The minimum optical phonon frequency of ZrO2 (fluorite) should come to 290 cm⁻¹, within 3 cm⁻¹. The question is which pressure achieves this, and r2SCAN calculations in VASP 6.6.1 settle it. Runs were possible at a fixed set of values, namely 0, 4, 8, 12 and 16 GPa.

The first run, at 8 GPa, gives 275 cm⁻¹. So far the value is too low. To learn which way to move, we also run at 0 GPa. That gives 242 cm⁻¹. Drawing a straight line through the last two results points to about 11.6 GPa. The closest setting we can use is 12 GPa. It gives 290 cm⁻¹. This meets the target closely enough, and the search ends.